**Finding the shear strain between [100] and [010] that gives Pb4Te2SeS (P2/m) the wanted band gap**

The question is at which shear strain between [100] and [010] the band gap of Pb4Te2SeS (P2/m) reaches 0.49 eV, within 0.02 eV. I answered it with PBE calculations in VASP. For reference, the setup only allows runs at 0, +1.8, +3.6 and +5.4 %.

First run: +1.8 %, giving 0.55 eV. Too high. With only one point it isn't clear which way to move, so I tried +3.6 % next and got 0.46 eV. So the search ends without a match. The results for +1.8 % and +3.6 % bracket 0.49 eV, but both are outside the tolerance. The nearest is +3.6 % at 0.46 eV, and a linear interpolation suggests the target would be reached at about +3.0 %.